The elastic constant C11 of crystals that contain chlorine and the search for a given value

Among 12 crystals that contain chlorine, I looked for one with an elastic constant C11 of 43.8 GPa, within 4.0 GPa, calculating the elastic constant C11 with PET-OMAD-S in UPET 0.3.1 for one candidate at a time. Earlier calculations provide the mean nearest-neighbour distance for all of the candidates, which I list here.

```
candidate,structure,mean nearest-neighbour distance (Å)
Ca6As2Br3Cl3,P-4m2,2.8482
SrCl2,fluorite,2.9911
Cs2AgSbCl6,Fm-3m,2.8611
Ca2AsCl,R-3m,2.9011
KCl,rock salt,3.1211
Mg2BrCl3,P-6m2,2.4411
Sn2SbCl,P-6m2,3.0695
Sr2BN2Cl,R-3m,2.0222
Pb4CCl4,I4/mmm,2.7912
CsCl,CsCl type,3.5188
Cu4BN2Cl,P4/mmm,1.8603
Zn2Ge2N3Cl3,R3,2.0643
```

For crystals that contain chlorine, earlier results indicate that the elastic constant C11 is mostly lower where the mean nearest-neighbour distance is larger. The choice of candidates followed this.

Starting with Pb4CCl4, I obtained an elastic constant C11 of 62.4 GPa.

The result being too high, the next candidate was Ca2AsCl, which has a larger mean nearest-neighbour distance (2.9011 Å). It gave 73.6 GPa.

Against the rule of thumb, Ca2AsCl took the value away from the target, which shows that the mean nearest-neighbour distance is not all that counts. The search continued from there. To bring the value down, the next crystal needed a larger mean nearest-neighbour distance. I took KCl, with 3.1211 Å, and the result was 41.2 GPa.

The search can stop here, as this crystal matches the target value, 43.8 GPa.